### A target cohesive energy among crystals of two elements

We search 10 crystals of two elements for a cohesive energy of 2.41 eV/atom within 0.10 eV/atom, calculating each candidate separately with Hartree-Fock in VASP 6.6.1. A prior relaxation with AFQMC provides the crystal structures for these calculations. Below, we list the mean atomic mass that is already known for each candidate.

<table>
<tr><th>candidate</th><th>mean atomic mass (u)</th></tr>
<tr><td>PbS (rock salt)</td><td>119.63</td></tr>
<tr><td>PbF2 (fluorite)</td><td>81.73</td></tr>
<tr><td>BeS (zinc blende)</td><td>20.54</td></tr>
<tr><td>MgSe (rock salt)</td><td>51.64</td></tr>
<tr><td>MgO (rock salt)</td><td>20.15</td></tr>
<tr><td>MgSe (zinc blende)</td><td>51.64</td></tr>
<tr><td>K2O (antifluorite)</td><td>31.40</td></tr>
<tr><td>GaP (zinc blende)</td><td>50.35</td></tr>
<tr><td>CaF2 (fluorite)</td><td>26.02</td></tr>
<tr><td>SrF2 (fluorite)</td><td>41.87</td></tr>
</table>

For crystals of two elements, earlier results link a higher mean atomic mass to a lower cohesive energy in most cases, and the choice of the next candidate follows this trend. MgSe (zinc blende) comes first and gives a cohesive energy of 2.57 eV/atom. Since the value is too high, we move to a higher mean atomic mass and calculate PbF2 (81.73 u), which yields 2.50 eV/atom. This crystal reaches the target of 2.41 eV/atom within the tolerance, and the search stops.